Goal: find, among 13 crystals of space group P4/nmm that contain sulfur, one with a formation energy of -0.439 eV/atom (±0.060 eV/atom). Each candidate is calculated in turn with PBEsol in the unnamed code. The mean atomic mass is already known for each candidate:

| candidate | mean atomic mass (u) |
|---|---|
| ErS2 | 77.13 |
| LuCrAsS | 83.49 |
| In2SeS | 85.17 |
| WS3 | 70.00 |
| CeCrAsS | 74.77 |
| ZrS | 61.64 |
| ZrSO | 46.43 |
| Pb2SeS | 131.36 |
| Cd2SeS | 83.96 |
| LaCrAsS | 74.47 |
| LuS2 | 79.70 |
| YCrAsS | 61.97 |
| LaS2 | 67.68 |

The choice uses a trend from earlier results for crystals of space group P4/nmm that contain sulfur: where the mean atomic mass is higher, the formation energy is mostly higher too.

The first candidate is YCrAsS, with a formation energy of -0.935 eV/atom. Too low. A higher mean atomic mass should help, so the next candidate is LaCrAsS, with a mean atomic mass of 74.47 u. It gives -1.010 eV/atom. LaCrAsS breaks the rule of thumb and moves away from the target. The mean atomic mass isn't everything. As the value fell short of the target, In2SeS, whose mean atomic mass is higher at 85.17 u, was calculated next and gave -0.446 eV/atom. So this one matches -0.439 eV/atom, and the search ends here.